**Screening films with (0001) faces by ionisation energy**

To find which of 10 films with (0001) faces has an ionisation energy of 7.35 eV, within 0.10 eV, we run PBE calculations in VASP 6.6.1 on one candidate at a time.

Earlier calculations give the band gap of each candidate:

```json
[
  {"candidate": "GeO2(0001)", "crystal structure": "P3_121", "film": "13.4 Å", "band gap (eV)": 3.21},
  {"candidate": "Ge15As2N18(0001)", "crystal structure": "–", "film": "8 Å, As at the surface", "band gap (eV)": 0.92},
  {"candidate": "La2Br3Cl3(0001)", "crystal structure": "–", "film": "9 Å, Br at the surface", "band gap (eV)": 3.12},
  {"candidate": "SnO2(0001)", "crystal structure": "P3_221", "film": "12.8 Å", "band gap (eV)": 1.44},
  {"candidate": "TiNiO3(0001)", "crystal structure": "R-3", "film": "9.2 Å", "band gap (eV)": 0.50},
  {"candidate": "Al2O3(0001)", "crystal structure": "R-3c", "film": "6.6 Å", "band gap (eV)": 4.87},
  {"candidate": "Rh2O3(0001)", "crystal structure": "R-3c", "film": "9.3 Å", "band gap (eV)": 0.45},
  {"candidate": "Lu2O3(0001)", "crystal structure": "P-3m1", "film": "5.8 Å", "band gap (eV)": 3.61},
  {"candidate": "Si(0001)", "crystal structure": "P6_3/mmc", "film": "12.7 Å, H-capped", "band gap (eV)": 0.75},
  {"candidate": "CaMg2Bi2(0001)", "crystal structure": "P-3m1", "film": "15.2 Å", "band gap (eV)": 0.48}
]
```

Among films with (0001) faces, a larger band gap mostly goes with a higher ionisation energy, according to earlier results. This helps us choose.

The first candidate is GeO2(0001), with an ionisation energy of 8.34 eV.

That is too high, so the next crystal should have a smaller band gap: SnO2(0001), with 1.44 eV. It gives 7.37 eV.

This is the crystal we were looking for.